At which biaxial strain in the (0001) plane does the density of NbVCN (P3m1) reach 7.359 g/cm³, within 0.030 g/cm³? Calculations with SCAN in VASP answer this. Only the values -3, -1.5, 0, +1.5 and +3 % can be sampled in the calculations.

A first run at 0 % yields 7.204 g/cm³.
The last value was too low. It is known that stretching a crystal usually lowers its density. This points to -3 % as the next setting. The run gave 7.543 g/cm³.
A linear estimate from the last two runs puts the target near -1.4 %. The closest setting is -1.5 %. It gives 7.372 g/cm³.
The result is within the tolerance, so the search stops. In total we made three runs.

The runs are collected in the table that follows, in the order they were carried out.

| strain (%) | density (g/cm³) |
|---|---|
| 0 | 7.204 |
| -3 | 7.543 |
| -1.5 | 7.372 |